For HfTiO4 (Cmmm), the aim is a band gap of 2.12 eV within 0.01 eV, reached by varying the biaxial strain in the (001) plane. The runs use PBEsol in SIESTA. Runs can be carried out at -1.6, -0.8, 0, +0.8 and +1.6 %, and at no other setting.

At 0 %, the initial run gives 2.09 eV.

As the value falls short of the target and the direction of change is not yet known, a further run at −1.6 % is made. It yields 2.16 eV.

By a linear estimate through the last two points, the target lies at about −0.69 %. The next run therefore uses −0.8 % and gives 2.12 eV.

With the result inside the tolerance, the search is complete after three runs.